## Using biaxial strain in the (0001) plane to adjust the mean nearest-neighbour distance of TaNb6N7 (P-6m2)

Calculations with MACE-MPA-0 in MACE are used to answer one question: at which biaxial strain in the (0001) plane does TaNb6N7 (P-6m2) reach a mean nearest-neighbour distance of 2.2485 Å, within 0.0020 Å? Only a fixed set of settings can be run: -2.4, -1.2, 0, +1.2 and +2.4 %.

At 0 %, the starting point, the value comes out as 2.2285 Å. Here the result is too low. Since stretching a crystal usually moves its atoms apart, we can tell where to look rather than guess. The next run uses +2.4 %, and it yields 2.2477 Å. The result lies within the tolerance, so no further runs are needed.